### Selecting from crystals that contain strontium by band gap

r2SCAN+D3(BJ)-ATM calculations in the unnamed plane-wave code, one candidate at a time, are used to find which of 13 crystals that contain strontium has a band gap of 4.9 eV to within 0.2 eV.

The table lists the formation energy of each candidate, taken from earlier calculations.

```
candidate	formation energy (eV/atom)
Sr2TiO4 (I4/mmm)	-3.3977
SrCa2As2 (P-3m1)	-1.4190
SrAgO2 (P4/mmm)	-1.6982
SrHfO3 (Pnma)	-3.6962
SrCaZr2O6 (Cmmm)	-3.5822
Sr2ZrTiO6 (I4/m)	-3.5565
SrTiO3 (P4mm)	-3.5027
SrCaTi2O6 (Cmmm)	-3.4724
Sr2HfSiO6 (Fm-3m)	-3.4366
SrHgPI (Pmm2)	-0.9283
SrAlGaSe4 (P4/nbm)	-1.3519
Sr2HfGeO6 (Fm-3m)	-3.1299
SrCdO2 (P4/mmm)	-2.1082
```

For crystals that contain strontium, earlier results link formation energy and band gap: where the formation energy is higher, the band gap is mostly smaller. This sets the order of the search.

Run 1, Sr2TiO4: 2.4 eV. The result is too low. Moving to a lower formation energy, SrHfO3 at -3.6962 eV/atom gives 4.8 eV. This crystal meets the target within the tolerance. The search stops here.